# Locating a desired formation energy among crystals that contain indium

This search covered 9 crystals that contain indium and sought a formation energy of -1.671 eV/atom, within 0.070 eV/atom. Each candidate was calculated individually with PBEsol using Quantum ESPRESSO.

Earlier calculations had provided the volume per atom for every candidate, as summarised in the following table.

```json
[
  {"candidate": "Sc5InN6", "structure": "C2/m", "volume per atom (Å³)": 11.37},
  {"candidate": "GaInTe5", "structure": "I-4", "volume per atom (Å³)": 31.56},
  {"candidate": "Zn2Al2GaInO8", "structure": "C2/m", "volume per atom (Å³)": 10.48},
  {"candidate": "InCuW2O8", "structure": "C2/c", "volume per atom (Å³)": 11.46},
  {"candidate": "Y4Sc3InN8", "structure": "P2/m", "volume per atom (Å³)": 12.89},
  {"candidate": "Al3InPd2", "structure": "Fmm2", "volume per atom (Å³)": 16.89},
  {"candidate": "Sc3InN4", "structure": "C2/m", "volume per atom (Å³)": 11.50},
  {"candidate": "Zn2InN", "structure": "R-3m", "volume per atom (Å³)": 14.67},
  {"candidate": "InAs", "structure": "rock salt", "volume per atom (Å³)": 22.58}
]
```

Candidates were chosen according to earlier findings for crystals that contain indium, in which a larger volume per atom mostly accompanied a higher formation energy.

1. We began with GaInTe5, which gave -0.197 eV/atom.
2. This result was too high, so a crystal with a smaller volume per atom was taken next: InAs, with 22.58 Å³, gave -0.067 eV/atom.
3. With InAs, the result moved in the wrong direction, which indicated that the volume per atom was not all that counted. Further candidates were calculated. As the result was too high, Sc5InN6 followed, with a smaller volume per atom of 11.37 Å³. It gave -1.709 eV/atom.

The search among crystals ended here, as this candidate matched the target within the tolerance.